### On the volume per atom required for a given pressure of AgCl (CsCl type)

For AgCl (CsCl type), the volume per atom is sought at which the pressure equals 3.4 GPa within a tolerance of 0.3 GPa. The calculations are done with r2SCAN in the unnamed code. Calculations can be carried out only at the following settings: 18.401, 18.85, 19.576 and 20.247 Å³.

The search begins at 18.401 Å³, where the result is 4.1 GPa.

It is known that a smaller volume means a higher pressure. As the value so far is too high, the next setting lies on the side this indicates, and the run at 18.85 Å³ gives 2.6 GPa.

The target of 3.4 GPa lies between the results for 18.401 Å³ and 18.85 Å³, which are neighbouring settings, but neither result is within the tolerance. The closer of the two is 18.401 Å³, with 4.1 GPa. A straight line between the two results reaches the target at about 18.61 Å³.